The question addressed is which of 15 films with (010) faces has a minimum direct gap of 3.66 eV, within 0.20 eV. The minimum direct gap is calculated one candidate at a time with r2SCAN+D3(BJ)-ATM in the unnamed plane-wave code.

Below, the candidates are listed together with their mean nearest-neighbour distance, known from earlier calculations.

| candidate | crystal structure | film | mean nearest-neighbour distance (Å) |
|---|---|---|---|
| AlGaIn4As6(010) | Cm | 18.9 Å | 2.514 |
| Mg3Cd2O5(010) | Immm | 4.4 Å | 2.141 |
| RuPSe(010) | P2_1/c | 5.9 Å | 2.306 |
| Ag2S3(010) | Fdd2 | 12.3 Å | 2.231 |
| YNbO4(010) | C2/c | 5.5 Å | 1.907 |
| NbVO5(010) | Cm | 7.4 Å | 1.727 |
| Na2LiRh3O6(010) | C2/m | 9.4 Å | 2.053 |
| Nb2Se3(010) | P2_1/m | 3.4 Å | 2.516 |
| Al2SiGeO7(010) | Cm | 7.8 Å | 1.712 |
| Sc2TaNbO8(010) | Cmmm | 10.4 Å | 1.971 |
| SiGeO4(010) | P2_1/c | 10.9 Å | 1.761 |
| ZnHg2Te3(010) | – | 13 Å, Te at the surface | 2.679 |
| YScInN3(010) | Imm2 | 4.7 Å | 2.245 |
| LaTaO4(010) | P2/c | 17.0 Å | 1.986 |
| AlGa4InN6(010) | Cm | 9.8 Å | 1.898 |

For films with (010) faces, it is known from earlier results that a larger mean nearest-neighbour distance mostly goes with a smaller minimum direct gap. Candidates are chosen with this in mind.

A first calculation was made for NbVO5(010), giving 2.41 eV. Since the result was too low, Al2SiGeO7(010) was chosen next for its smaller mean nearest-neighbour distance of 1.712 Å. A value of 3.74 eV was obtained. With this result, the crystal sought is identified, and the search is stopped.